The question is which strain along [001] under uniaxial stress gives YGaIn2N4 (Pm) an effective hole mass of 1.859 mₑ, to within 0.010 mₑ. I answered it with PBEsol calculations in Quantum ESPRESSO. Runs are only available at -2, -1, 0 and +1 %.

At 0 % the result is 1.923 mₑ. That is too high, and one run doesn't tell which way to go, so I tried +1 %: 1.857 mₑ. That is close enough, so the search stops after two runs.